For Al5W (P6_322), the strain along [0001] under uniaxial stress is sought at which the volume per atom comes to 15.00 Å³, with a tolerance of 0.01 Å³. Each run is an r2SCAN calculation in VASP 6.6.1. Calculations are available only at -0.8, 0, +0.8 and +1.6 %.

The search starts at +0.8 %, where the result is 15.15 Å³.

It is known that stretching a crystal usually gives it more volume. Given a result that is too high, the search continued with -0.8 %, which gave 15.00 Å³.

This satisfies the tolerance around the target 15.00 Å³, and the search concludes after two runs.